## Adjusting the thickness of a film with (001) faces to reach a required electron affinity of ZrO2 (I4_1/amd)

At which thickness of a film with (001) faces does the electron affinity of ZrO2 (I4_1/amd) come to 2.07 eV, within 0.02 eV? This was determined from HSE06@PBE calculations in GPAW. Structural relaxation was done separately with PBE, and the relaxed structures were used as input. It should be kept in mind that calculations are possible at 5.4, 8.1, 10.8 and 13.5 Å and at no other settings.

The initial run was done at 13.5 Å and yields 2.10 eV.

10.8 Å was taken next, giving 2.06 eV. This follows because the first run, made at an extreme setting, was too high, so only settings on one side were left. That lies within the tolerance, and no further runs were needed.